The aim here is to find the biaxial strain in the (001) plane at which TiTaSiGe (Pmmm) has a density of 8.602 g/cm³, to within 0.020 g/cm³. The runs were done with PET-OMat-S in UPET 0.3.1. Bear in mind that we can only look at -4.5, -3, -1.5 and 0 %, since those are the settings for which runs can be done here.

Starting from 0 %, the first result is 8.499 g/cm³.

The value so far is too low. Since stretching a crystal usually lowers its density, the next setting to try is −1.5 %, which gives 8.612 g/cm³.

That meets the target within the tolerance, which ends the search after two runs.